At what biaxial strain in its plane does GeSe (single layer) reach a band gap of 1.14 eV, within 0.01 eV? I addressed this with a series of PBEsol calculations in VASP 6.6.1. Calculations can be carried out only at the following settings: 0, +0.8, +1.6 and +3.2 %.

The first run, at +1.6 %, gave 1.02 eV. The result is too low, but one point cannot show the direction of change, so I added a run at +3.2 %. This gave 1.14 eV. This is close enough to 1.14 eV to fall within the tolerance, so no further runs were needed.